We want the effective hole mass of Sn2SeS3 (P3m1) at 0.66 mₑ, within 0.01 mₑ. Calculations with PBE+D3(BJ) in GPAW tell us which biaxial strain in the (0001) plane achieves this. We treat the settings as a discrete list: -1, -0.5, 0 and +0.5 %. A run at any value outside this list is not possible.

Our first setting is -0.5 %. It gives 0.54 mₑ. The value lies below the target. A single run gives no direction, so we add a second run at 0 %, which gives 0.57 mₑ. The last step goes the right way but not far enough, so we move on to +0.5 %. It gives 0.66 mₑ. This result meets the target within the tolerance, and the search ends.